Biaxial strain in the (001) plane as a means of setting the density of Ti4Nb4C5 (Cm)

At what biaxial strain in the (001) plane does the density of Ti4Nb4C5 (Cm) reach 6.16 g/cm³, within 0.01 g/cm³? We answer this with PBEsol calculations in VASP. Runs are limited to 0, +1.2, +2.4 and +3.6 %, and no intermediate settings are available.

At +3.6 %, the starting point, the result is 6.08 g/cm³.

Physically, stretching a crystal usually lowers its density. As the value so far is too low, the next run was made with +2.4 %, which yields 6.17 g/cm³.

The result is within the tolerance of the target value, so no further runs are needed.